This search uses PBE in GPAW to find the share of Pt replaced by Ag at which Pt (fcc) reaches a volume per atom of 17.8 Å³ within 0.1 Å³. The available settings are 0, 25, 50, 75 and 100 %. Any answer therefore has to be one of these values.

Our first calculation is at 25 %. The result is 16.0 Å³.

This is too low, and a single run does not tell us which way to go. So we make a second run, at 75 %, which gives 17.1 Å³.

We moved in the right direction but stopped short of the target. Going on to 100 % gives 17.8 Å³.

That is close enough to the target of 17.8 Å³, and no further runs were needed. In total the search took three runs.